The following question is considered: which of 9 crystals that contain gallium has an effective hole mass of 0.166 mₑ, within 0.020 mₑ? The effective hole mass is obtained with RPBE in SIESTA 5.4.2, one candidate after another. The structures used here had previously been relaxed with PBEsol. Values of the band gap are available from earlier calculations for all candidates and are summarised in the following table.

| candidate | structure | band gap (eV) |
|---|---|---|
| AlGaIn4As6 | Cm | 0.36 |
| Al2Ga5As6P | R3m | 1.17 |
| Sc3Al2GaN6 | C2/m | 0.81 |
| YAl2GaN4 | P-42m | 2.02 |
| Ga5SbP4 | I-4 | 1.51 |
| Ga3In2BN6 | P3m1 | 0.84 |
| AlGaIn4P6 | P3m1 | 0.73 |
| Al4Ga4Sb3As5 | Pm | 0.41 |
| VGaPb2O6 | Pmm2 | 1.00 |

In earlier results for crystals that contain gallium, the effective hole mass mostly rises with the band gap, a larger band gap going with a larger effective hole mass. This trend guides the selection. The calculation is first performed for AlGaIn4As6, yielding an effective hole mass of 0.069 mₑ. This result is too low, so a crystal with a larger band gap is taken next: Al4Ga4Sb3As5, with a band gap of 0.41 eV. It gives 0.150 mₑ. This crystal meets the target of 0.166 mₑ within the tolerance and is thus the one that was sought. The search required two runs.